The maximum atomic spin moment of NaFeO2 (R-3m) depends on the thickness of a film with (11-20) faces. Using LDA in VASP, we search for the setting that brings it to 2.57 μB, within 0.01 μB. Runs are available at 4.3, 5.7, 7.1 and 8.6 Å and at no other settings.

We begin at 5.7 Å and obtain 2.60 μB.

Too high so far. To find out which way the value moves, we try 4.3 Å and obtain 2.75 μB.

Since the previous step led away from the target, the next calculation is made at 8.6 Å, with the result 2.49 μB.

Between 5.7 Å and 8.6 Å the value passes the target. The setting 7.1 Å in this interval is tried next and yields 2.57 μB.

Since this is within the tolerance, the search is complete.